Finding the pressure that gives Ga8Se5S3 (P3m1) a chosen lattice parameter a

The question here is at which pressure the lattice parameter a of Ga8Se5S3 (P3m1) comes to 3.658 Å, to within 0.002 Å. Calculations with MACE-MPA-0+D3(BJ) in MACE are used to find it. Keep in mind that runs are possible at 0, 0.5, 1 and 2 GPa and at no other settings.

We begin at 1 GPa, which gives 3.675 Å. We know that pressure usually shortens the lattice parameters. With the current value too high, this points to 2 GPa as the next setting, and the run there gives 3.657 Å.

That lies close enough to the target of 3.658 Å, and the search is complete after two runs. An interpolation between the runs places 3.658 Å exactly at about 1.944 GPa.